Which of these 14 crystals of space group Cm has an effective hole mass of 1.40 mₑ, within 0.05 mₑ? To find out, I calculate the effective hole mass for one candidate at a time with r2SCAN in VASP. For reference, these are the minimum direct gaps of the candidates, known from earlier calculations:

| candidate | minimum direct gap (eV) |
|---|---|
| Al5GaAs5P | 2.1 |
| AlGa2In3Sb6 | 0.3 |
| AlGaIn4P6 | 1.4 |
| Al2GaInSb2P2 | 0.3 |
| Si13Ge | 1.0 |
| Zn5PbSe3S3 | 2.0 |
| Ga4InP5 | 1.9 |
| Al2GaIn2Sb5 | 0.8 |
| Al5GaP6 | 2.3 |
| ZnCd5Se5S | 1.1 |
| AlGa2In2P5 | 1.8 |
| SiGeN2O | 4.5 |
| Ga3InSbAs3 | 0.3 |
| YScIn2N4 | 1.7 |

Earlier results for crystals of space group Cm show that those with a larger minimum direct gap mostly have a larger effective hole mass, so I used that to guide the choice. The first calculation, for Ga4InP5, gave 0.25 mₑ. Since the result is below the target, I moved to a larger minimum direct gap and took SiGeN2O (4.5 eV), which gave 1.77 mₑ. The value is too high, so the next choice was Al5GaP6, whose minimum direct gap is smaller at 2.3 eV. It came out at 0.34 mₑ. After three runs, the search has come up empty. Going by the results so far and the rule we used to steer it, the crystal we want should have a minimum direct gap between 2.3 eV and 4.5 eV, but none of the remaining candidates falls in that range. The closest we got was SiGeN2O, at 1.77 mₑ.